Calculations with PBEsol in VASP determine at which biaxial strain in the (0001) plane the density of TaNbCo4 (P-6m2) comes to 11.73 g/cm³ within 0.02 g/cm³. The available settings are limited to -1, 0, +1 and +2 %.

At +1 %, the first calculation yields 11.44 g/cm³.

The current value is too low. Since stretching a crystal usually lowers its density, the next run uses 0 % and gives 11.58 g/cm³.

From a straight line through the two most recent runs, the target lies at roughly -1.1 %. At -1 %, the closest available setting, we find 11.72 g/cm³.

The search therefore ends after three runs, since the result falls within the tolerance.